The task is to find a biaxial strain in the (010) plane for BaPb2As2O8 (P1). At that biaxial strain in the (010) plane, the minimum direct gap should be 3.67 eV, within 0.01 eV. Calculations with PBEsol in GPAW answer this. The settings at which a calculation may be performed are restricted to -2, -1, 0, +1 and +2 %.

The search begins at 0 %. There the value is 3.55 eV.

The value is too low. With one run, the direction is open. A second run at +2 % yields 3.46 eV.

The last two runs give a straight line. That line hits the target at roughly −2.7 %. So the next run is at −2 %. It yields 3.67 eV.

The target is 3.67 eV, and this is within the tolerance. We stop here.